For SiGe (wurtzite), the strain along [11-20] under uniaxial stress is sought at which the mean nearest-neighbour distance comes to 2.4031 Å, with a tolerance of 0.0003 Å. Each run uses r2SCAN as implemented in GPAW. The available runs are restricted to the settings -1.2, 0, +1.2 and +2.4 %.

The first run, at 0 %, gives 2.4015 Å. As the current value is too low and stretching a crystal usually moves its atoms apart, the search moves to +2.4 %. The result there is 2.4032 Å. The value is within the tolerance of the target, so the search stops here, after two runs in total. Interpolation between the runs places exactly 2.4031 Å at about +2.26 %.